To find the biaxial strain in the (0001) plane that brings the band gap of HfSiC2 (P3m1) to 0.97 eV, within a tolerance of 0.03 eV, a sequence of PBEsol calculations was run with Quantum ESPRESSO. Because runs can be performed only at -1.6, -0.8, 0, +0.8 and +1.6 %, the discussion that follows is confined to these settings.

The opening run is made at 0 % and returns 1.20 eV. The result exceeds the target, but one run alone does not reveal which way to move, so a further calculation at −1.6 % follows and gives 0.91 eV. The target lies between the results at −1.6 % and 0 %, so the next run is made at −0.8 %, in between, and gives 1.05 eV. Although the neighbouring settings −1.6 % and −0.8 % bracket the target of 0.97 eV, neither result lies within the tolerance, so no setting meets the requirement. Of the two, −1.6 % comes closest with 0.91 eV, and linear interpolation places the target at about −1.26 %.